Here's a search for the thickness of a film with (110) faces at which ZnBeSe2 (I-42d) has an ionisation energy of 6.480 eV (tolerance 0.020 eV). All runs are HSE06@PBE, done in GPAW. The atomic positions and cells were relaxed with PBE first, and the calculations here were run on those structures. For reference, the setup only allows runs at 3.9, 5.8, 7.8 and 9.7 Å.

At 3.9 Å, the first calculation comes out at 6.797 eV. Since the first run used an extreme setting and its value was too high, the search can only move one way from there. The next run, with 7.8 Å, gave 6.516 eV. Right direction, not enough distance. Going further to 9.7 Å gives 6.468 eV. Good enough, as it's inside the tolerance, and the search ends there.

Here is the complete set of runs in the order they were made:

| thickness (Å) | ionisation energy (eV) |
|---|---|
| 3.9 | 6.797 |
| 7.8 | 6.516 |
| 9.7 | 6.468 |